We seek the biaxial strain in the (010) plane that brings the strain normal to the plane of TiSiO4 (Cmmm) to −0.4 %, within 0.1 %, using rigid-ion Morse calculations in LAMMPS 22 Jul 2025. Only the settings -1.6, -0.8, +0.8 and +1.6 % are available for calculation.

At −1.6 %, the first run gives 0.9 %. The value is too high. Given that a crystal that is stretched in a plane usually gets thinner across it, the appropriate next setting is −0.8 %. The run with −0.8 % gives 0.4 %. By a straight line through the last two points, the target lies at about +0.48 %. Next run at +0.8 %, the nearest possible setting, gives −0.4 %. The target is −0.4 %, and this result is within the tolerance. Total: three runs.